Among 8 crystals that contain hafnium, one with a volume per atom of 10.5 Å³, within 0.4 Å³, is sought. Each candidate gets a separate PET-OMat-S+D3(BJ) calculation in UPET 0.3.1.

Known mean atomic masses of the candidates:

| candidate | structure | mean atomic mass (u) |
|---|---|---|
| Zr4HfPtS12 | C2/m | 62.4 |
| HfS2 | P6_3mc | 80.9 |
| ZrHfS4 | C2/m | 66.3 |
| Li2HfWO6 | R3 | 47.2 |
| Hf3SiO8 | P2/m | 57.6 |
| HfNCl | Pmmn | 76.0 |
| HfAl2PbO6 | P4/mmm | 53.6 |
| ZrHf2Se5S | P3m1 | 97.2 |

Earlier results for crystals that contain hafnium show that a higher mean atomic mass mostly goes with a larger volume per atom. This guides the choice.

First calculated is HfNCl: 19.1 Å³.

This is too high, so the next candidate has a lower mean atomic mass: HfAl2PbO6, at 53.6 u. It gives 10.2 Å³.

This crystal is the one sought, and the search ends.